For BaTiO3 (P4mm), the aim is to find the pressure at which the lattice parameter a becomes 3.9378 Å, within 0.0020 Å. This was done with PBEsol, using VASP 6.6.1. I should say that runs are possible at 0, 2, 4 and 8 GPa and at nothing in between.

The first setting tried was 0 GPa, and it gave 3.9592 Å. The value so far is too high. Since pressure usually shortens the lattice parameters, the next setting belongs on the side that corrects this, so I tried 4 GPa, which gives 3.9384 Å. That meets the target within the tolerance, so there was no need to go further. In all, the search used two runs.